There are 13 candidates, all crystals of space group P2/m. The goal is a maximum zone-centre phonon frequency without LO shift of 164 cm⁻¹, with a tolerance of 10 cm⁻¹. Calculations use PBE+D3(BJ) in VASP, one crystal at a time.

The table below gives the known mean atomic mass of each candidate.

| candidate | mean atomic mass (u) |
|---|---|
| CaCdBr4 | 79 |
| ZrPtS4 | 69 |
| Al2PBrCl2 | 39 |
| MgZnH4O4 | 16 |
| CaMgCl4 | 34 |
| CaZnCl4 | 41 |
| CuBiI2Br2 | 114 |
| NiSbTe4 | 115 |
| HfNbS4 | 67 |
| HfPtS4 | 84 |
| HfMoS4 | 67 |
| MgZnBr4 | 68 |
| Hf2PtSnS8 | 77 |

The choice is guided by earlier results for crystals of space group P2/m. There, a higher mean atomic mass usually means a lower maximum zone-centre phonon frequency without LO shift.

1. Candidate one is MgZnBr4. Result: 284 cm⁻¹.
2. The result is too high. Next is ZrPtS4, with a higher mean atomic mass (69 u). It gives 342 cm⁻¹.
3. The result for ZrPtS4 moved away from the target. This goes against the rule of thumb. The mean atomic mass alone does not decide the outcome. Since the result is too high, we choose a crystal with a higher mean atomic mass. This is Hf2PtSnS8, at 77 u. Its result is 335 cm⁻¹.
4. The result exceeds the target. So the search moves to a higher mean atomic mass, picking HfPtS4 (84 u). The result is 347 cm⁻¹.
5. Against expectation, HfPtS4 moved the result away from the target. The mean atomic mass does not explain everything. I need a lower value, so I go to a crystal with a higher mean atomic mass. For CuBiI2Br2, with 114 u, I get 164 cm⁻¹.

This is the crystal sought. The search ends.